Target density of states near the Fermi level: candidates among crystals that contain molybdenum

Among 11 crystals that contain molybdenum, we look for a density of states near the Fermi level of 0.28 states/eV per atom within 0.03 states/eV per atom, calculating one candidate after another with LDA+SOC in VASP. The crystal structures had been relaxed with r2SCAN before these calculations.

For every candidate, the mean atomic mass is known beforehand and given below.

| candidate | structure | mean atomic mass (u) |
|---|---|---|
| HfMo2SiC4 | P3m1 | 55.81 |
| Mo2N | P-31m | 68.64 |
| Al2RuMo5 | P-4m2 | 79.35 |
| W2MoSi6 | C2/m | 70.24 |
| Ti2TaMo3 | P4/mmm | 94.09 |
| TaNb2Mo3 | P4/mmm | 109.10 |
| Nb4MoCN4 | P3m1 | 53.56 |
| TaW2Mo3 | P4/mmm | 139.41 |
| Pt2WMo5 | P-4m2 | 131.72 |
| TaMo2SiC4 | P3m1 | 56.12 |
| Al2WMo5 | P-4m2 | 89.69 |

The choice is guided by earlier results for crystals that contain molybdenum: where the mean atomic mass is higher, the density of states near the Fermi level is mostly higher as well.

Starting with Al2RuMo5, we obtain 0.60 states/eV per atom. Since the value is above the target, we turn to HfMo2SiC4, with a lower mean atomic mass of 55.81 u. It returns 0.23 states/eV per atom. A straight line through the last two results puts the target at a mean atomic mass of about 58.99 u. Of the remaining candidates, TaMo2SiC4 comes nearest (56.12 u), and it gives 0.27 states/eV per atom. This is within the tolerance, so this crystal is the one sought.